# Finding a crystal with a given electron affinity among sheets that contain selenium

A crystal with an electron affinity of 4.7 eV, within 0.1 eV, was sought among 8 sheets that contain selenium. The electron affinity was calculated for one candidate after another with LDA in SIESTA. The crystal structures had been relaxed with PBE+D3(BJ) before these calculations were made.

For each candidate the band gap was known beforehand from earlier calculations, as shown in the following table.

| candidate | form | band gap (eV) |
|---|---|---|
| ZrSnSe3S | single layer | 0.7 |
| Pt3Se4S2 | single layer | 1.4 |
| HfSn2Se6 | 2 layers | 0.2 |
| BiSbTe2Se | 3 layers | 0.3 |
| ZrSe2 | 3 layers | 0.2 |
| GeSn3Se7S | single layer | 0.4 |
| Re3Se4Cl | 2 layers | 1.1 |
| GaSe | 2 layers | 1.4 |

Among sheets that contain selenium, earlier results indicate that the electron affinity is mostly smaller where the band gap is larger. This served as a guide in the search. The first calculation was done for GeSn3Se7S and gave an electron affinity of 5.7 eV. To bring the result down, Pt3Se4S2 was taken next, as its band gap of 1.4 eV is larger. It gave 4.6 eV. This agrees with the target of 4.7 eV within the tolerance, and the search was concluded with this crystal. In total, two runs were made.